Selecting from crystals that contain chromium by mean nearest-neighbour distance

The task: find which of 9 crystals that contain chromium reaches a mean nearest-neighbour distance of 2.6978 Å, within 0.0200 Å, calculating one candidate at a time with r2SCAN+rVV10 in the unnamed plane-wave code.

The table lists the known mean atomic mass of every candidate.

```
candidate             mean atomic mass (u)
CrTe2 (CdI2 type)                   102.40
Cr2N (P-31m)                         39.33
Cr2SiGeS6 (R3)                       39.71
Cr2Al (I4/mmm)                       43.66
CrMoS4 (P-6m2)                       46.03
Cr3Fe3Ir2 (P-6m2)                    88.50
Rb3Cr2Cl9 (P6_3/mmc)                 48.53
CrMoSi4 (C2/m)                       43.38
Nb4CrCN4 (R3m)                       49.17
```

The choice is guided by earlier results for crystals that contain chromium: where the mean atomic mass is higher, the mean nearest-neighbour distance is mostly larger as well. Calculated first, CrMoSi4 gives 2.5138 Å. That is too low, so a crystal with a higher mean atomic mass comes next: Nb4CrCN4, with 49.17 u. It gives 2.1531 Å. Against the rule of thumb, Nb4CrCN4 moved the result away from the target. The mean atomic mass alone does not decide, and the search continues. To bring the value up, we picked CrTe2, with a higher mean atomic mass of 102.40 u, and obtained 2.6977 Å. That meets the target of 2.6978 Å, and the search stops after three runs.